To find which of 9 crystals of space group R3m comes within 4 GPa of an elastic constant C12 of 50 GPa, I ran PET-OMat-S in UPET for one candidate at a time. For each candidate, the mean nearest-neighbour distance is known from previous calculations:

```json
[
  {"candidate": "Zr3HfCN3", "mean nearest-neighbour distance (Å)": 2.283},
  {"candidate": "NaSbSeS", "mean nearest-neighbour distance (Å)": 2.855},
  {"candidate": "ZnSnTeSe", "mean nearest-neighbour distance (Å)": 2.689},
  {"candidate": "Li3Nb2Ir3B", "mean nearest-neighbour distance (Å)": 2.184},
  {"candidate": "AlCu3Ag", "mean nearest-neighbour distance (Å)": 2.592},
  {"candidate": "Ga5Bi2Sb3", "mean nearest-neighbour distance (Å)": 2.717},
  {"candidate": "Mg4Hg4Se3S5", "mean nearest-neighbour distance (Å)": 2.544},
  {"candidate": "BaHfBiSb", "mean nearest-neighbour distance (Å)": 3.111},
  {"candidate": "SnC4", "mean nearest-neighbour distance (Å)": 1.795}
]
```

For crystals of space group R3m, earlier results show a lower elastic constant C12 mostly in those with a larger mean nearest-neighbour distance. The search follows this.

1. For ZnSnTeSe, the first candidate, the result is 28 GPa.
2. Since the value is too low, the next choice is Mg4Hg4Se3S5, whose mean nearest-neighbour distance is smaller at 2.544 Å. The result is 40 GPa.
3. A straight line through the last two results puts the target at a mean nearest-neighbour distance of about 2.423 Å. Of those left, Zr3HfCN3 comes nearest (2.283 Å), and it gives 133 GPa.

After three runs, I have stopped the search with nothing found. The results and the search rule put the mean nearest-neighbour distance of the wanted crystal between 2.283 Å and 2.544 Å, with 50 GPa as the aim, but no candidate left untried lies in that interval. The closest was Mg4Hg4Se3S5, with 40 GPa.